Finding the biaxial strain in the (001) plane that gives In2TeS (Fmmm) a target mean nearest-neighbour distance

Calculations with r2SCAN in GPAW are used to find out at which biaxial strain in the (001) plane the mean nearest-neighbour distance of In2TeS (Fmmm) equals 2.813 Å, to within 0.001 Å. Calculations are possible at -1, -0.5, 0, +0.5 and +1 %. Settings in between these values are not covered.

At 0 %, the first calculation gives 2.825 Å. Because stretching a crystal usually moves its atoms apart, and the value so far is too high, the workflow moves to -1 %. This run gives 2.813 Å. The search is complete after two runs, because this value is within the tolerance.